# Finding the pressure that gives HfTi2NiSi4 (Pm) the wanted change in volume per atom

To find out at which pressure the change in volume per atom of HfTi2NiSi4 (Pm) equals -6.360 % within 0.600 %, a series of PET-OMat-S runs was made in UPET 0.3.1. The available runs cover 5, 10, 15 and 20 GPa, and nothing in between or beyond.

The search begins at 15 GPa, with a result of -10.915 %.

That is too low, and one run doesn't show which way to go, so a second run follows at 20 GPa. It gives -13.233 %.

Going by a straight line through the last two runs, the target should be at about 5.2 GPa. Running at the nearest setting, 5 GPa, gives -5.160 %.

Somewhere between 5 GPa and 15 GPa the target is reached. A run at 10 GPa, in that range, gives -8.284 %.

Between the neighbouring settings 5 GPa and 10 GPa the result passes the target of -6.360 %, but both miss it by more than the tolerance. So no setting fits. The closest one is 5 GPa, with -5.160 %, and a straight line between the two results crosses the target at about 6.9 GPa.